We search 10 crystals of four elements for a band gap of 2.450 eV within 0.200 eV, running MS2 in VASP on one candidate after another. Earlier calculations give the formation energy of each candidate, as listed below.

```
candidate    structure  formation energy (eV/atom)
AlAgSeS     I2_12_12_1                      -0.718
Si5GeSnC5           R3                       0.086
Al2Ga2PN3         Pmm2                      -0.754
KLaZr2O6         I-42m                      -3.378
Al3GaAs2P2          Pm                      -0.596
Ca3Ag3BiP2         P-6                      -0.653
YScAlN3           C2/m                      -1.524
Sr2HfSnO6         C2/m                      -3.032
MgHgTeSe          Pmm2                      -0.641
TiSnPb2O6        Fm-3m                      -2.031
```

Among crystals of four elements, those with a higher formation energy mostly have a smaller band gap, according to earlier results. We use this to choose the next candidate.

First, Sr2HfSnO6 yields 4.538 eV. That is too high, so the next candidate has a higher formation energy: YScAlN3, at -1.524 eV/atom. It gives 0.620 eV. The linear estimate from the last two results points to a formation energy near -2.228 eV/atom. We take TiSnPb2O6 (-2.031 eV/atom), the nearest of those left, and get 2.699 eV. After three runs, the search stops with no hit. The rule that guides it points to a formation energy from -2.031 eV/atom to -1.524 eV/atom, and the remaining candidates all lie outside that window. TiSnPb2O6 comes closest, with 2.699 eV.